**Finding the biaxial strain in the (001) plane that gives NiPdGe2 (Pmc2_1) a set volume per atom**

r2SCAN calculations in VASP 6.6.1 are used to find the biaxial strain in the (001) plane at which NiPdGe2 (Pmc2_1) has a volume per atom of 14.52 Å³, to within 0.02 Å³. Calculations can be done at -4.5, -3, -1.5 and 0 % only.

At 0 % the calculation gives 14.71 Å³.

So far the result is too high. Because stretching a crystal usually gives it more volume, the search moves to −1.5 %. The result there is 14.53 Å³.

That lies close enough to the target of 14.52 Å³, and the search stops here after two runs.